The volume per atom of InAlSb2 (P-4m2) as a function of biaxial strain in the (110) plane

For InAlSb2 (P-4m2), which biaxial strain in the (110) plane brings the volume per atom to 32.69 Å³, give or take 0.04 Å³? We find out by running revTPSS in VASP. Only the settings -1, 0, +1 and +2 % can actually be computed here.

The first run, at 0 %, gives 32.11 Å³. The current value is too low. From physics, stretching a crystal usually gives it more volume, so the search moves on to +1 %. The result is 32.41 Å³.

A straight line through the last two runs reaches the target at about +1.9 %. The nearest available setting is +2 %, and it gives 32.69 Å³. That is within the tolerance, so the search ends here after three runs.